# Screening films that contain magnesium for a chosen ionisation energy

The question is which of 9 films that contain magnesium has an ionisation energy of 5.679 eV within 0.030 eV. To answer it, we calculate the ionisation energy with r2SCAN in the unnamed code, taking the candidates one by one. Earlier calculations provide the band gap for each of the candidates, and we collect these values in the table that follows.

| candidate | crystal structure | film | band gap (eV) |
|---|---|---|---|
| MgZn3O4(010) | Cm | 6.5 Å | 2.26 |
| Mg2ZnCdO4(010) | Amm2 | 12.0 Å | 1.47 |
| MgGeP2(010) | Pna2_1 | 12.2 Å | 1.68 |
| Mg4SiGe(101) | P4/mmm | 3.6 Å | 1.08 |
| CaMg2Sb2(10-11) | P-3m1 | 17.7 Å | 1.18 |
| MgO(11-20) | wurtzite | 13.2 Å | 3.83 |
| Mg2Zn3TeSe4(11-20) | R3m | 4.1 Å | 2.99 |
| MgZn2O3(010) | Imm2 | 4.9 Å | 2.31 |
| ScAlMgO4(11-20) | R3m | 4.9 Å | 3.98 |

Our choice is guided by earlier results for films that contain magnesium, in which a larger band gap mostly went along with a higher ionisation energy.

For the first candidate, MgZn2O3(010), the ionisation energy comes to 5.980 eV. As the last result is too high, we pick MgGeP2(010), whose band gap of 1.68 eV is smaller, and find 5.692 eV. Since this is within the tolerance of the target, this crystal is the one we were looking for.